This section determines the share of Te replaced by Sb at which MgCd4Te4Se (Cm) has a maximum gap near the Fermi level of 0.55 eV, to within 0.04 eV, using r2SCAN calculations in VASP 6.6.1. Only a fixed set of settings could be run, namely 0, 8.33, 12.5 and 25 %.

At 0 %, the first calculation yielded 1.36 eV.

Since the first result, taken at the outermost setting, was too high, only one direction was left to explore. The next run used 12.5 % and returned 1.05 eV.

The direction was correct, the distance not. At 25 %, further along, the result was 0.55 eV.

With this value inside the tolerance, I ended the search, having made three runs.

All of the calculations discussed above are summarised in the following table in order of execution.

```
share replaced (%)  max. gap near the Fermi level (eV)
0                                                 1.36
12.5                                              1.05
25                                                0.55
```